Target: a change in volume per atom of −4.729 % for Co2NiRuSi8 (C2/m), within 0.200 %. Setting varied: pressure. Each run is calculated with PBE in VASP. Calculations can be performed at 3, 6, 9 and 12 GPa only.

The first run, at 12 GPa, gives −5.909 %.

With the first run at an end of the range and its value too low, only one direction is left to explore. The workflow continues with 9 GPa: −4.613 %.

The result matches the target −4.729 % within the tolerance, so no further runs are needed.